Search among crystals of space group Pm-3m for a target density

The question is which of 15 crystals of space group Pm-3m has a density equal to 17.22 g/cm³ to within 0.60 g/cm³. Candidates are calculated one after another with PBEsol, using VASP 6.6.1. The following table gives the mean atomic mass of every candidate, which is available in advance.

```
candidate  mean atomic mass (u)
B                         10.81
LaB6                      29.11
Ni5Si8                    39.86
Cl                        35.45
Al                        26.98
Pd                       106.42
Ag                       107.87
Pb2S3                    102.12
SrB6                      21.78
LaRh3C                    91.93
Mg3SnO                    41.52
W                        183.84
Pt                       195.08
Y                         88.91
Os                       190.23
```

Selection rule, valid for crystals of space group Pm-3m: a higher mean atomic mass mostly indicates a higher density, according to earlier results.

The search begins with Ni5Si8, which gives 5.28 g/cm³.

Below target. Selecting a higher mean atomic mass: W, mean atomic mass 183.84 u, result 17.17 g/cm³.

The search is complete: the crystal sought has been identified after two runs.